This entry tracks the search for the biaxial strain in the (0001) plane that brings the mean nearest-neighbour distance of In2Te3 (R-3m) to 2.956 Å, within 0.003 Å, using PBE+D3(BJ) calculations in VASP. Runs exist for -1.2, 0, +1.2 and +2.4 % and for no other settings.

Starting at −1.2 %, we get 2.938 Å.

The value so far is too low. Since stretching a crystal usually moves its atoms apart, the next setting to try is 0 %, which gives 2.951 Å.

Still short of the target, though moving the right way. Going on to +2.4 % gives 2.978 Å.

The target lies between the results at 0 % and +2.4 %, so the next run is at +1.2 %, in between. It gives 2.964 Å.

No setting hits the target of 2.956 Å. The results for 0 % and +1.2 %, which are neighbours, lie on either side of it, but neither is within the tolerance. The closer of the two is 0 %, with 2.951 Å. A straight line between the two results reaches the target at about +0.5 %.